Finding the pressure that gives Ag2PdO2 (Immm) the lattice parameter b we want

Which pressure gives Ag2PdO2 (Immm) a lattice parameter b of 4.546 Å, to within 0.002 Å? We find out by calculating with r2SCAN in VASP. Here the calculations cover 0, 2, 4 and 8 GPa and no other settings.

Our first try is at 8 GPa, and it comes out at 4.513 Å. Right now we are too low. Here the physics helps: pressure usually shortens the lattice parameters. That points us to 4 GPa, which gives 4.537 Å. Fitting a straight line to the last two results, we land at roughly 2.5 GPa. The closest setting is 2 GPa, and there we get 4.547 Å. We are within the tolerance now, so we can stop. In total it takes three runs.